We look for the strain along [001] under uniaxial stress that brings the transverse strain of CaTiO3 (Pnma) to 0.14 %, to within 0.03 %, with rigid-ion Morse calculations run in LAMMPS 22 Jul 2025. The available settings are -1, -0.5, +0.5 and +1 %, and no others.

A first calculation at −1 % yields 0.26 %. So far the result is too high, and a crystal that is stretched in one direction usually shrinks across it. The search therefore moves to +0.5 % and obtains −0.13 %. A linear estimate based on the last two runs gives about −0.54 %. The closest setting available is −0.5 %, with 0.13 %. That meets the target 0.14 % within the tolerance. Search complete after three runs.